The question was which of 15 crystals that contain tungsten would reach a formation energy of 0.295 eV/atom, to within 0.040 eV/atom. To answer it, the formation energy was calculated for one candidate after another with rev-vdW-DF2, using VASP. For each candidate, the volume per atom was known from earlier calculations. The values were as follows.

```json
[
  {"candidate": "WSe3", "structure": "ReO3 type", "volume per atom (Å³)": 29.869},
  {"candidate": "W3MoTe2Se2S4", "structure": "Pm", "volume per atom (Å³)": 20.478},
  {"candidate": "TaW3SeS7", "structure": "P3m1", "volume per atom (Å³)": 18.622},
  {"candidate": "W3MoSeS7", "structure": "P3m1", "volume per atom (Å³)": 18.253},
  {"candidate": "WS2", "structure": "R3m", "volume per atom (Å³)": 17.912},
  {"candidate": "ReWS4", "structure": "P-6m2", "volume per atom (Å³)": 17.836},
  {"candidate": "ZrHfWSe6", "structure": "P3m1", "volume per atom (Å³)": 23.180},
  {"candidate": "WTe2", "structure": "P6_3/mmc", "volume per atom (Å³)": 25.472},
  {"candidate": "Ta2W2Te7Se", "structure": "Pm", "volume per atom (Å³)": 25.516},
  {"candidate": "W3MoTe4Se4", "structure": "Cm", "volume per atom (Å³)": 23.280},
  {"candidate": "TaWTe2Se2", "structure": "P-6m2", "volume per atom (Å³)": 23.648},
  {"candidate": "NbW3Se3S5", "structure": "P3m1", "volume per atom (Å³)": 19.196},
  {"candidate": "ZrWO5", "structure": "Pmc2_1", "volume per atom (Å³)": 16.492},
  {"candidate": "W4As4I3Br", "structure": "Pm", "volume per atom (Å³)": 22.566},
  {"candidate": "WMo3Te7S", "structure": "P3m1", "volume per atom (Å³)": 24.336}
]
```

Among crystals that contain tungsten, a larger volume per atom had mostly come with a higher formation energy in earlier results, so this trend was followed when picking candidates.

1. I started with WMo3Te7S, which gave -0.274 eV/atom.
2. Since the result was below the target, I moved to a larger volume per atom and took Ta2W2Te7Se (25.516 Å³). This gave -0.236 eV/atom.
3. To bring the value up, a candidate with a larger volume per atom was needed. The choice was WSe3, at 29.869 Å³, and its result was 0.291 eV/atom.

This matched the target of 0.295 eV/atom, and the search was stopped.